Exercise: which of 9 crystals that contain tellurium has a band gap of 1.90 eV, within 0.07 eV? The band gap is calculated with LDA in FLEUR MaX-R8.1, one candidate at a time. The geometries come from an earlier relaxation with another method, PBEsol. The table below lists the mean atomic mass of each candidate, known in advance.

```
candidate           mean atomic mass (u)
Zn2TeS (P3m1)                      72.60
Ge4TeSe2S (Pmmm)                   76.02
MgZnCd2Te4 (P3m1)                 103.11
Cd2TeSe (P3m1)                    107.85
SnTe (rock salt)                  123.16
BeTe (zinc blende)                 68.31
Mg3TeSe2 (I-4m2)                   59.74
CdSnTeSe (Pmm2)                   109.42
Cd2TeS (P-4m2)                     96.12
```

Guide: in earlier results for crystals that contain tellurium, the band gap is mostly smaller where the mean atomic mass is higher. Candidate 1 is MgZnCd2Te4, which gives 0.83 eV. The result is below the target, so we move to a lower mean atomic mass and take Zn2TeS, at 72.60 u. Result: 0.15 eV. With Zn2TeS, the result departs from the target despite the rule of thumb. Mean atomic mass is therefore not everything, and we proceed. Since the value is too low, Mg3TeSe2 follows, its mean atomic mass being lower at 59.74 u. It yields 1.85 eV. This crystal meets the tolerance and ends the search.